Target: a uniaxial stress of −3.01 GPa (within 0.50 GPa) for MgZnO2 (R-3m). The strain along [0001] under uniaxial stress is varied and each setting is calculated with PBEsol in VASP. The entries for this crystal cover -2, -1, +1 and +2 % and no other settings.

At +2 %, the starting point, the result is 5.52 GPa.

The last result is too high. As more stretching needs more tensile stress, the next candidate is +1 %, whose run gives 2.75 GPa.

The last two results, joined by a straight line, point to about −1.1 %. At −1 %, the nearest setting, the result is −2.73 GPa.

This value is close enough to −3.01 GPa, so no further runs are needed. Total: three runs.